The task: find the biaxial strain in the (100) plane that gives ZnSnF6 (Pm) a minimum direct gap of 1.95 eV, within 0.01 eV. We use PBE in the unnamed plane-wave code. The available runs use -4.5, -3, -1.5 and 0 %, and nothing lies in between.

At 0 %, the first calculation yields 1.81 eV. The search starts at the end of the available range, but the value there is too low. As a result, every remaining candidate lies on one side, and −3 % comes next. It yields 1.92 eV.

A straight line through the last two runs reaches the target at about −3.8 %. The nearest available setting is −4.5 %, and it gives 1.99 eV. No available setting meets the target of 1.95 eV. The neighbouring settings −4.5 % and −3 % bracket it, yet both miss the tolerance. Of the two, −3 % comes closest at 1.92 eV, and a linear interpolation places the target near −3.6 %.

The table lists each of these runs in turn, from first to last.

| strain (%) | minimum direct gap (eV) |
|---|---|
| 0 | 1.81 |
| −3 | 1.92 |
| −4.5 | 1.99 |